### GaAs (wurtzite): choice of pressure for a target mean nearest-neighbour distance

Question: which pressure brings the mean nearest-neighbour distance of GaAs (wurtzite) to 2.4703 Å, within 0.0010 Å? Method: PBE in GPAW 26.7.0. Only 0, 0.5, 1 and 2 GPa can be used as settings.

First run: 2.4944 Å at 0 GPa. The value so far is too high. It is known that pressure usually brings the atoms closer together. The next setting is therefore 0.5 GPa. It gives 2.4879 Å. By a straight line through the last two results, the target lies at about 1.85 GPa. 2 GPa is the nearest setting that can be used. It gives 2.4699 Å. That is within the allowed distance from 2.4703 Å. The search is complete.